Tuning the lattice parameter c of ZnGeO3 (R3c) by share of Ge replaced by Si

The aim is to find the share of Ge replaced by Si at which ZnGeO3 (R3c) has a lattice parameter c of 12.901 Å, to within 0.040 Å. Calculations were carried out with HSE06 in the unnamed code. Results can be obtained at 0, 25, 75 and 100 %, but not at intermediate or further settings.

A first calculation at 75 % gives a value of 12.545 Å. Being below the target, the first value does not by itself indicate how to proceed, so 25 % is tried next and gives 12.894 Å. This result is close enough to the target, within the stated tolerance, and the search ends at this point.